**Finding the biaxial strain in the (111) plane that gives CeO2 (fluorite) the wanted birefringence**

At which biaxial strain in the (111) plane does the birefringence of CeO2 (fluorite) reach 0.066, within 0.003? We answer this with PBEsol calculations in VASP 6.6.1. Only 0, +0.5, +1 and +1.5 % are available as settings for the runs.

At 0 %, the first calculation yields 0.000. We begin at the edge of the range and get a value that is too low. This leaves one direction open, so we continue with +0.5 % and obtain 0.023.

Fitting a straight line to the last two runs puts the target near +1.43 %. We take +1.5 %, the closest setting, which yields 0.068. That is within the tolerance, so no further runs are needed.